### How the band gap of MgZn2SnO4 (C2/m) depends on pressure: status of the search

I am looking for the pressure at which the band gap of MgZn2SnO4 (C2/m) comes to 1.48 eV (within 0.04 eV), using HSE06@PBE in GPAW. The crystal structures used here had already been relaxed with r2SCAN before I ran these calculations. Runs are possible only at 0, 4, 8 and 12 GPa, so the answer has to come from these settings.

My first calculation was at 0 GPa. The result is 1.71 eV. Since the first value, taken at one end of the available settings, was too high, the remaining candidates all lie on a single side. Next comes 8 GPa, and it gives 1.11 eV. The linear estimate from the last two runs is about 3.1 GPa. At 4 GPa, the nearest setting I can use, the result is 1.48 eV. Since this is within the tolerance, no further runs were needed.